### Finding the share of Y replaced by Lu that gives YN (rock salt) a chosen density

The density of YN (rock salt) is to reach 11.8 g/cm³ within 0.3 g/cm³. The share of Y replaced by Lu needed is found by calculations with PBE in VASP 6.6.1. The available settings are limited to 0, 25, 50 and 100 %.

Run 1 at 0 %: 5.8 g/cm³. With the value from the extreme setting too low, the search moves inward to 25 %, which gives 7.2 g/cm³. Still short of the target after a step the right way. At 50 %, further on, the result is 8.6 g/cm³. Moving further the same way, to 100 %, gives 11.7 g/cm³. The search is complete after four runs, as this result lies within tolerance.